The strain along [100] under uniaxial stress that gives Ba2LaNbO6 (C2/m) a chosen uniaxial stress

The task is to find a strain along [100] under uniaxial stress for Ba2LaNbO6 (C2/m). At that strain along [100] under uniaxial stress, the uniaxial stress should be -2.265 GPa, within 0.300 GPa. Calculations with HSE06 in the unnamed plane-wave code answer this. The settings at which a calculation may be performed are restricted to -2, -1, +1 and +2 %.

The first result is 3.025 GPa. It comes from the run at +2 %.
So far the result was too high. It is known that more stretching needs more tensile stress. That pointed to -1 % as the next setting. The run gave -1.651 GPa.
Progress, but not enough. The next run goes further, to -2 %. The result is -3.373 GPa.
The available settings cannot reach -2.265 GPa. The target lies between the results of the neighbours -2 % and -1 %. Each result is outside the tolerance. The nearer one belongs to -1 %: -1.651 GPa. On a straight line, the target would be reached at about -1.4 %.

The table shows each run in turn. The first row is the first run made.

| strain (%) | uniaxial stress (GPa) |
|---|---|
| 2 | 3.025 |
| -1 | -1.651 |
| -2 | -3.373 |